### Search among crystals of space group Immm that contain selenium for a target transverse speed of sound

Among 11 crystals of space group Immm that contain selenium, one with a transverse speed of sound of 2.944 km/s, within 0.040 km/s, was sought. Each candidate was calculated in turn with PET-OMat-S in UPET 0.3.1.

Before the search, the mean nearest-neighbour distance of each candidate was already known from earlier calculations:

| candidate | mean nearest-neighbour distance (Å) |
|---|---|
| Sn3Se2S | 2.97 |
| Mg3Te2Se | 2.85 |
| Al2Se3 | 2.53 |
| Sc2Se3 | 2.70 |
| Lu2Se3 | 2.80 |
| Y2Se3 | 2.86 |
| CdPb2Se3 | 2.95 |
| SnPb2Se2S | 3.01 |
| Mg2MnSe3 | 2.74 |
| Pb5SeS4 | 3.00 |
| Mg5Cd2Se7 | 2.77 |

In earlier results for crystals of space group Immm that contain selenium, those with a larger mean nearest-neighbour distance mostly had a lower transverse speed of sound, and this trend guided the search. The first calculation, for Pb5SeS4, gave a transverse speed of sound of 1.833 km/s. Since the value was too low, Mg2MnSe3 was calculated next, as its mean nearest-neighbour distance of 2.74 Å was smaller. The result was 2.921 km/s. This crystal met the target of 2.944 km/s and was therefore the one sought.